Finding the pressure that gives MoSi2 (I4/mmm) the wanted density

We want to find the pressure at which MoSi2 (I4/mmm) has a density of 6.37 g/cm³, give or take 0.02 g/cm³. To find it, we run PBEsol in Quantum ESPRESSO. We can only run the calculation at a fixed set of settings, namely 0, 4, 8 and 16 GPa.

Our first setting is 4 GPa, and it gives 6.47 g/cm³. The current value is too high. It is known that pressure raises the density. Following that, the next setting is 0 GPa, with a result of 6.36 g/cm³. That is within the tolerance, so the search ends here, after two runs.